Finding the pressure that gives CoPd3Si2Ge2 (Pm) its wanted mean nearest-neighbour distance

For CoPd3Si2Ge2 (Pm), we search for the pressure that yields a mean nearest-neighbour distance of 2.374 Å within 0.001 Å, running PBEsol calculations in GPAW. Runs are available at 0, 3, 6 and 9 GPa and at no other settings.

Starting at 3 GPa, we find 2.383 Å.

The search now has a value that is too high. Because pressure usually brings the atoms closer together, it turns to 6 GPa, and this run produces 2.374 Å. This is within the tolerance of the target value, so the search ends.